Question: at which biaxial strain in the (0001) plane does the band gap of Ga8Se5S3 (P3m1) reach 1.74 eV, within 0.03 eV? Calculations with HSE06@PBE in GPAW answer it. Before these calculations, each structure was relaxed with r2SCAN+D3(BJ). Runs are possible only at the following settings: -1, 0, +1 and +2 %.

First run: 0 %, giving 1.98 eV.

The result exceeds the target. A second run, at +2 %, shows the direction and gives 1.48 eV.

The last two runs give a linear estimate of about +1.0 %. At +1 %, the nearest available setting, the result is 1.73 eV.

This lies within the tolerance of the target, so no further run is needed. Total: three runs.